Calculations with PBEsol in VASP were made to find at which share of Na replaced by Zn the lattice parameter c of Na2SiO3 (Cmc2_1) would come to 4.9118 Å, with a tolerance of 0.0050 Å. Calculations could be performed at 0, 8.33, 12.5 and 25 %, and at these settings alone.

Starting at 0 %, the calculation gave 4.8194 Å. The opening run sat at the limit of the available settings and fell short of the target. With every remaining setting lying on one side, 8.33 % followed and gave 4.8533 Å. By a linear estimate through the last two points, the target lay at about 22.7 %. At 25 %, the nearest setting that could be used, the result was 4.9134 Å. The result was therefore close enough to the target of 4.9118 Å, and no further runs were made.